# Finding the biaxial strain in the (100) plane that gives Si2SnO6 (C2) the wanted strain normal to the plane

We looked for the biaxial strain in the (100) plane at which the strain normal to the plane of Si2SnO6 (C2) comes to 1.698 %, give or take 0.200 %. All runs were done with SevenNet-l3i5 in SevenNet. Runs exist for -2.4, -1.2, +1.2 and +2.4 % and for no other settings.

We start at +1.2 %, which gives -0.832 %. The value so far is too low. Since a crystal that is stretched in a plane usually gets thinner across it, the next setting to try is -1.2 %, which gives 0.866 %. Going by a straight line through the last two runs, the target should be at about -2.4 %. Running at the nearest setting, -2.4 %, gives 1.776 %. With 1.776 % at -2.4 %, the target of 1.698 % is met after three runs.